Calculations with r2SCAN, performed in the unnamed code, were used to establish at which uniaxial strain along z the volume per atom of MgO (rock salt) came to 9.38 Å³ within a tolerance of 0.01 Å³. The calculations were restricted to 0, +0.5, +1, +1.5, +2, +2.5 and +3 %, and no other settings were available.

Starting at +2.5 %, the calculation gave a value of 9.52 Å³. The current value was too high, and because stretching a crystal usually gives it more volume, the search turned to the side this implied. At +1 % the result was 9.38 Å³. The value was within the tolerance, so the search concluded after two runs.